Pressure required for a chosen density in ZnCdSeS (P3m1)

Target: a density of 5.078 g/cm³ for ZnCdSeS (P3m1), to within 0.020 g/cm³, by varying the pressure. Calculations were done with Stillinger-Weber in LAMMPS. Calculations can only be run at the following settings: 0, 2, 4 and 6 GPa.

A first calculation at 4 GPa yields 5.365 g/cm³. At this stage the value is too high. Given that pressure raises the density, the next setting is 2 GPa, at 5.226 g/cm³. From the last two runs, a linear estimate gives roughly -0.1 GPa. The run at 0 GPa, the closest available, yields 5.081 g/cm³. That falls within the tolerance, which ends the search after three runs.